**Finding the pressure at which Al3Pt2 (P-3m1) reaches a target Drude plasma energy**

To answer at which pressure the Drude plasma energy of Al3Pt2 (P-3m1) reaches 5.699 eV within 0.010 eV, runs with PBEsol in VASP are carried out. Within this work, runs are possible at 0, 5, 10 and 20 GPa and at no other settings.

First, 0 GPa is tried, giving 5.433 eV. Because the opening run already used the outermost setting and came out too low, the search could move in one direction only. The next run used 5 GPa, with the result 5.513 eV.

From a straight line through the last two points, about 16.6 GPa should reach the target. Running at the nearest setting, 20 GPa, gives 5.692 eV. This is within the tolerance, so the search ends here.